Take MgSe (wurtzite). We change its pressure until the band gap is 3.816 eV, within 0.020 eV. The calculations are HSE06@PBE, done in GPAW 26.7.0. The atoms were not relaxed in these runs. That step had been done before, with PBEsol. The catch is that runs exist for 0, 1.5, 3, 4.5 and 6 GPa and for nothing in between.

At 0 GPa, the first run gives 3.566 eV. At the extreme setting used first, the computed value is too low. The remaining settings lie on a single side, and 1.5 GPa is taken next. It gives 3.696 eV. Use the last two points for a linear estimate. That gives about 2.9 GPa. The available setting nearest to it is 3 GPa, with 3.812 eV. That result falls inside the tolerance. The search ends here, with three runs in total.